**Pressure and the mean nearest-neighbour distance of MgZnIN (R3m)**

The question addressed here is at which pressure the mean nearest-neighbour distance of MgZnIN (R3m) comes to 2.34 Å, allowing a deviation of 0.01 Å. Calculations with PBE, run in GPAW 26.7.0, are used to answer it. Calculations in this data set can be run only at 0, 4, 8, 12 and 16 GPa, and no intermediate settings are available.

The search begins at 0 GPa, where the result is 2.41 Å. The value so far was too high, and since pressure usually brings the atoms closer together, the search moved to 8 GPa, which gave 2.36 Å.

According to a linear estimate based on the last two runs, the target is reached at about 11.2 GPa. The nearest available setting is 12 GPa, where the result is 2.34 Å. This meets the target of 2.34 Å within the tolerance, and the search stopped after three runs in total.